Setting the volume per atom of Au4NF (P-43m) through the pressure

Calculations with PET-MAD-S 1.6, carried out in UPET, are used to find the pressure at which Au4NF (P-43m) has a volume per atom of 18.13 Å³, to within 0.08 Å³. At settings other than 0, 2.5, 5 and 10 GPa, no runs could be done.

A first run is made at 0 GPa. It gives 18.66 Å³.

The current result is too high, and pressure lowers the volume per atom. This fixes the side on which the next setting is chosen. At 2.5 GPa the calculation gives 18.17 Å³. With this value the tolerance is met, and the search is complete.